**Finding a crystal with a chosen Debye temperature among crystals of space group P6/mmm**

The aim is to find which of 16 crystals of space group P6/mmm has a Debye temperature of 446 K, to within 20 K. The Debye temperature is calculated with MACE-MPA-0 in MACE, one candidate at a time. Known values of mean atomic mass for the candidates are as follows.

| candidate | mean atomic mass (u) |
|---|---|
| GdRu3Si2 | 86 |
| YSc3B8 | 26 |
| MnIrGe2 | 98 |
| ScCo5 | 57 |
| Cu2Mo | 74 |
| SrGa2 | 76 |
| BaSrPt10 | 181 |
| ScFe5 | 54 |
| LaGa2 | 93 |
| TaCo6Ge6 | 75 |
| YZrCo6B4 | 48 |
| WB2 | 68 |
| GaRu3Ge2 | 86 |
| CdCo | 86 |
| Y3ScB8 | 33 |
| TaCu2 | 103 |

Earlier results for crystals of space group P6/mmm show that those with a higher mean atomic mass mostly have a lower Debye temperature. This trend, which holds for crystals of space group P6/mmm, guides the choice of candidates.

The search starts with Y3ScB8, which gives 786 K. This is too high, so the next candidate has a higher mean atomic mass: LaGa2, with 93 u. It gives 315 K. On a straight line through the two latest results, the target corresponds to a mean atomic mass of about 76 u. Among the remaining candidates SrGa2 is nearest, with 76 u. Its value is 284 K. With SrGa2 the result moves the wrong way, so the mean atomic mass is only a rough guide. The search continues from here. Since the result falls short of the target, ScFe5 is chosen next for its lower mean atomic mass of 54 u. Its value is 480 K. A linear estimate based on the last two results puts the required mean atomic mass at about 58 u. The nearest candidate left is ScCo5, with 57 u, and the calculation gives 434 K. This is the crystal sought, as its value is close enough to 446 K.